At which biaxial strain in the (001) plane does the density of PdTe (rock salt) equal 8.34 g/cm³, within 0.01 g/cm³? The question is answered by optB88-vdW calculations in CP2K 2026.2. Results may be obtained at 0, +0.5, +1 and +1.5 %, but not at intermediate or other settings.

At +0.5 %, the first run yields 8.47 g/cm³. At this stage the result was too high. It is known that stretching a crystal usually lowers its density. Accordingly, the search moved to +1.5 %, where the calculated value was 8.34 g/cm³. This result lies within the tolerance, and the search ended.